**Target density for AlP (zinc blende): scan of share of P replaced by As**

The density of AlP (zinc blende) is to reach 2.57 g/cm³ within 0.07 g/cm³. The share of P replaced by As needed is found by calculations with PBEsol in GPAW. Of all settings, only 0, 16.7, 66.7, 83.3 and 100 % can be used for runs.

The first run, at 66.7 %, gives 3.28 g/cm³. The value is too high, and the direction is not yet known. A second run at 0 % gives 2.34 g/cm³. By a straight line through the last two runs, the target lies at about 16 %. Run at 16.7 %, the nearest available: 2.59 g/cm³. The search is complete after three runs, as this result lies within tolerance.

The table lists every run in the order performed.

| share replaced (%) | density (g/cm³) |
|---|---|
| 66.7 | 3.28 |
| 0 | 2.34 |
| 16.7 | 2.59 |